Which of 9 crystals that contain molybdenum comes to a maximum zone-centre phonon frequency without LO shift of 860.5 cm⁻¹, within 20.0 cm⁻¹, is found by calculating the candidates one after another with SevenNet-l3i5+D3(BJ) in SevenNet 0.13.0.

Earlier calculations already provide the volume per atom of each candidate, as listed below.

| candidate | structure | volume per atom (Å³) |
|---|---|---|
| MoSeS | R3m | 18.26 |
| WMoSe2S2 | Pm | 18.28 |
| MoS2 | P6_3/mmc | 17.44 |
| WMo3S8 | Pm | 17.30 |
| Nb2Mo2O11 | R-3m | 16.04 |
| HfMoO5 | Pmn2_1 | 14.53 |
| W3MoTe2Se6 | Pm | 21.20 |
| Mo4TeSe6S | Pm | 20.19 |
| W3MoSe2S6 | Cm | 17.81 |

The choice of candidates is guided by what earlier results show for crystals that contain molybdenum: a larger volume per atom usually comes with a lower maximum zone-centre phonon frequency without LO shift.

For WMoSe2S2, tried first, the maximum zone-centre phonon frequency without LO shift is 411.4 cm⁻¹. The last result lies below the target, which calls for a smaller volume per atom. The candidate HfMoO5, at 14.53 Å³, yields 863.5 cm⁻¹. With this, the target of 860.5 cm⁻¹ is met within the tolerance, and the search among the crystals is over.